### Selecting a crystal from crystals that contain phosphorus by its effective electron mass

Which of 10 crystals that contain phosphorus has an effective electron mass of 0.56 mₑ, within 0.01 mₑ? I calculate the effective electron mass with PBEsol in PySCF 2.15.1, one candidate at a time.

For each candidate, the minimum direct gap from earlier calculations is:

| candidate | structure | minimum direct gap (eV) |
|---|---|---|
| Al2AsP | F-43m | 1.33 |
| Al4SbAs2P | Pmm2 | 0.70 |
| AlInP2 | P3m1 | 1.53 |
| Al3InAs2P2 | P-4m2 | 1.23 |
| Al4SbAs2P | Pm | 0.59 |
| AlIn3P4 | P-43m | 1.19 |
| Al2AsP | R3m | 2.12 |
| AlInAsP | Pmm2 | 1.02 |
| GaBSbP | P3m1 | 0.82 |
| TiCoP | half-Heusler | 2.24 |

For crystals that contain phosphorus, earlier results link a larger minimum direct gap to a larger effective electron mass in most cases. I pick candidates with this in mind. First I calculate Al3InAs2P2 and get 0.35 mₑ. Below the target. A crystal with a larger minimum direct gap comes next, Al2AsP (R3m) with 2.12 eV, giving 0.33 mₑ. With Al2AsP (R3m) the result went the wrong way, which shows that the minimum direct gap is not the only factor. I carry on. Since the value is too low, the next candidate has a larger minimum direct gap. That is TiCoP, with 2.24 eV. Its result is 0.56 mₑ. TiCoP meets the target with 0.56 mₑ, after three runs.